# A target volume per atom among crystals of space group R-3m

The task is to find, among 11 crystals of space group R-3m, one with a volume per atom of 32.696 Å³, give or take 0.800 Å³. Each candidate is calculated in turn with SCAN in VASP.

We already know the mean atomic mass of all candidates. Here it is:

| candidate | mean atomic mass (u) |
|---|---|
| ScInN2 | 47 |
| Zr5Al2C3 | 55 |
| InBiTe2 | 145 |
| ScAlN2 | 25 |
| Sc2GeTe | 73 |
| SiGe | 50 |
| ScGaN2 | 36 |
| YScN2 | 40 |
| Ge2TeSe | 88 |
| Hf3Ti4N7 | 59 |
| Sn2TeSe | 111 |

Among crystals of space group R-3m, a higher mean atomic mass usually goes with a larger volume per atom. The search uses this as a guide. The first calculation is for ScAlN2. It yields 9.807 Å³. The result falls short. We turn to a crystal with a higher mean atomic mass: Sn2TeSe, at 111 u. Its result is 29.398 Å³. This is below the target. A candidate with a higher mean atomic mass should help, and InBiTe2 has one, at 145 u. Its result is 33.091 Å³. This crystal is the one the search was looking for.